**Finding a crystal with a chosen mean nearest-neighbour distance among crystals of space group R3m that contain oxygen**

We look for a crystal with a mean nearest-neighbour distance of 1.962 Å, give or take 0.020 Å, among 14 crystals of space group R3m that contain oxygen. Each candidate is calculated in turn with SevenNet-l3i5 in SevenNet. For every candidate we already know the mean atomic mass, as listed below.

```
candidate	mean atomic mass (u)
MgGa2O4	33
BaSrZr2O6	50
LiSbSeO	56
InCuO3	45
CsLiTa2O6	60
SrHfO3	63
MgScGa3CdO8	37
NaCNO	16
ZrSnPb2O6	72
K2TaNbO6	45
Mg3ScGaO6	26
Mg2ZnCdO4	36
GaInCuO4	45
TiSi3O8	22
```

Among crystals of space group R3m that contain oxygen, a higher mean atomic mass mostly goes with a larger mean nearest-neighbour distance, according to earlier results. This guided which candidate to try next.

Our first candidate, SrHfO3, gives a mean nearest-neighbour distance of 2.218 Å. Since the value is too high, the next choice is InCuO3, with a lower mean atomic mass of 45 u. Its result is 1.959 Å. That matches the target of 1.962 Å, and the search stops after two runs.